The problem is to find the pressure at which the mean nearest-neighbour distance of ZrSi2O6 (C222) reaches 1.6385 Å, within 0.0010 Å. Calculations with PET-OMAD-S in UPET are used to answer it. The admissible settings for a run are 0, 1.5, 3, 4.5 and 6 GPa. No other values can be treated.

The first run, at 0 GPa, gives 1.6589 Å. Because pressure usually brings the atoms closer together, a result that is too high tells us on which side of the current setting to look. The next run uses 3 GPa and yields 1.6484 Å. A straight line through the last two runs reaches the target at about 5.8 GPa. The nearest available setting is 6 GPa, which gives 1.6391 Å. This value is close enough to 1.6385 Å, and the search is complete after three runs.